Finding the share of W replaced by Mo at which WS2 (single layer) reaches a target ionisation energy

Which share of W replaced by Mo gives WS2 (single layer) an ionisation energy of 6.394 eV, allowing 0.010 eV? The answer comes from calculations with HSEsol, run in VASP. The crystal structures had been relaxed with PBE before these calculations. Runs can only be done at 0, 25, 50, 75 and 100 %. Nothing in between is available.

The search begins at 75 %, with a result of 6.337 eV. This is too low, and a single run does not show which way to go. A second run at 50 % gives 6.278 eV. A straight line through the last two runs reaches the target at about 99 %. The nearest available setting is 100 %, which gives 6.397 eV. That is close enough to the target of 6.394 eV, so the search stops here after three runs.

Below, the runs discussed above are listed in the sequence in which they were performed.

```
share replaced (%)  ionisation energy (eV)
75                                   6.337
50                                   6.278
100                                  6.397
```